Which of 8 crystals of space group P-6m2 that contain gallium has an elastic constant C33 of 89 GPa, within 8 GPa? Candidates are calculated one at a time with PBEsol using the unnamed code.

The following values of the formation energy were calculated earlier. There is one per candidate.

<table>
<tr><th>candidate</th><th>formation energy (eV/atom)</th></tr>
<tr><td>CaLiGa</td><td>-0.26</td></tr>
<tr><td>Sc2GaInO6</td><td>-2.61</td></tr>
<tr><td>ScGaIn2O6</td><td>-2.17</td></tr>
<tr><td>Al2GaInO6</td><td>-2.07</td></tr>
<tr><td>AlGaIn2O6</td><td>-2.06</td></tr>
<tr><td>LaAlGa</td><td>-0.60</td></tr>
<tr><td>AlGaIn2S6</td><td>-0.65</td></tr>
<tr><td>AlGaIn2Se6</td><td>-0.46</td></tr>
</table>

Among crystals of space group P-6m2 that contain gallium, a higher formation energy usually goes with a lower elastic constant C33. The search uses this to pick the next candidate.

Candidate one is ScGaIn2O6. Its calculated elastic constant C33 is 264 GPa.

The value exceeds the target. The search moves to a higher formation energy. LaAlGa has -0.60 eV/atom and gives 87 GPa.

This crystal is the one that was searched for.